Which strain along [111] under uniaxial stress gives Cr3GaN (Pm-3m) a density of 7.075 g/cm³? A deviation of up to 0.007 g/cm³ is accepted. The density is calculated with PBE in VASP 6.6.1. Runs are possible only at -1.5, 0, +1.5 and +3 %.

A first calculation at 0 % gives 7.130 g/cm³. The result is too high, and stretching a crystal usually lowers its density. So +3 % is the next setting. It yields 7.058 g/cm³. The runs at 0 % and +3 % lie on either side of the target. A run at +1.5 %, between them, gives 7.095 g/cm³. No available setting works. The results for +1.5 % and +3 % straddle the target of 7.075 g/cm³, yet neither is within the tolerance. We report +3 %, which gives 7.058 g/cm³. A linear estimate places the target at about +2.3 %.